The goal is a mean nearest-neighbour distance of 2.2602 Å for ScInN2 (R-3m), within 0.0010 Å. We change the biaxial strain in the (0001) plane and calculate the mean nearest-neighbour distance with PBEsol, using the unnamed plane-wave code. Pick the setting from this list: -2.4, -1.6, -0.8 and 0 %. Other values cannot be run.

We start at -0.8 %. The result is 2.2518 Å. With 0 % we get 2.2609 Å. We chose this setting because the last value was too low and stretching a crystal usually moves its atoms apart.

That meets the target of 2.2602 Å. No more runs are needed. Between the runs, interpolation gives exactly 2.2602 Å at about -0.062 %.